For Li4BrCl3 (C2/m), we seek the biaxial strain in the (001) plane at which the volume per atom equals 16.8 Å³ within 0.1 Å³, using PBEsol calculations in Quantum ESPRESSO 7.5. For reference, the available settings are -1.5, 0, +1.5 and +3 %, and no others.

We begin at 0 %, which gives 17.1 Å³.

The current value is too high. From physics, stretching a crystal usually gives it more volume, so the search steps to -1.5 %. This gives 16.8 Å³.

This falls within the tolerance, so the search is complete.